At which pressure does the lattice parameter a of ZnSe (zinc blende) reach 5.7367 Å, within 0.0040 Å? We answer this with PBE calculations in VASP. We can run the calculations only at 0, 1, 2 and 3 GPa.

We begin with 2 GPa, which gives 5.6749 Å. The current value is too low. Physics tells us that pressure usually shortens the lattice parameters. On that basis we pick 1 GPa next and get 5.7047 Å.

A straight line through the last two runs reaches the target at about −0.1 GPa. The nearest available setting is 0 GPa, which gives 5.7367 Å. With this result inside the tolerance, the search is complete.